Here the share of S replaced by Se is varied until the calculated Young's modulus of Na2S (antifluorite) lies within 0.5 GPa of 42.3 GPa. All runs use PBEsol in VASP. Calculations are limited to a fixed set of settings, namely 0, 25, 50, 75 and 100 %.

The first run, at 0 %, gives 47.6 GPa. With the starting setting at the edge of what is available and its result above the target, the search can only proceed in one direction. It moves to 50 %, where the calculation returns 42.1 GPa.

This result lies within the tolerance around the target of 42.3 GPa, so the search stops here after two runs. An interpolation between the calculated points places the exact value of 42.3 GPa at about 48.2 %.